### Volume per atom of crystals that contain boron: search for a target value

Among 10 crystals that contain boron, one with a volume per atom of 11.54 Å³, to within 0.80 Å³, is sought. Each candidate is calculated in turn with PBE+D3(BJ) in ABINIT.

The candidates and their known mean atomic masses are:

<table>
<tr><th>candidate</th><th>structure</th><th>mean atomic mass (u)</th></tr>
<tr><td>AlBPN</td><td>P-6m2</td><td>20.7</td></tr>
<tr><td>MgB2I8</td><td>P-3m1</td><td>96.5</td></tr>
<tr><td>MgB2Cl8</td><td>P-3m1</td><td>30.0</td></tr>
<tr><td>BP</td><td>wurtzite</td><td>20.9</td></tr>
<tr><td>MgB2Br8</td><td>P-3m1</td><td>62.3</td></tr>
<tr><td>BP</td><td>zinc blende</td><td>20.9</td></tr>
<tr><td>AlBSbN</td><td>P-6m2</td><td>43.4</td></tr>
<tr><td>B4PN3</td><td>P-6m2</td><td>14.5</td></tr>
<tr><td>AlB2PN2</td><td>P-6m2</td><td>17.9</td></tr>
<tr><td>GaBPN</td><td>P-6m2</td><td>31.4</td></tr>
</table>

For crystals that contain boron, earlier results link the mean atomic mass to the volume per atom: where the mean atomic mass is higher, the volume per atom is mostly larger. The choice of candidates follows this.

First, MgB2I8 is calculated: 39.20 Å³. The result exceeds the target. BP (wurtzite), whose mean atomic mass is lower at 20.9 u, follows and gives 11.43 Å³. This is the crystal sought. The search took two runs.